At what strain along [010] under uniaxial stress does the uniaxial stress of CdSnSbBr (Pmmn) reach 0.29 GPa, within 0.03 GPa? Calculations with PBEsol in SIESTA 5.4.2 answer this. Runs are possible only at -1.5, -0.75, +0.75 and +1.5 %.

We start at +1.5 % and get 0.34 GPa. Current value: too high. Because more stretching needs more tensile stress, we move to -0.75 %. Result: -0.19 GPa.

The runs at -0.75 % and +1.5 % lie on either side of the target. A run at +0.75 %, between them, gives 0.21 GPa. The search ends without a match. The target, 0.29 GPa, lies between the results for +0.75 % and +1.5 %, and both miss the tolerance. Closest: +1.5 %, giving 0.34 GPa. Linear interpolation puts the target near +1.21 %.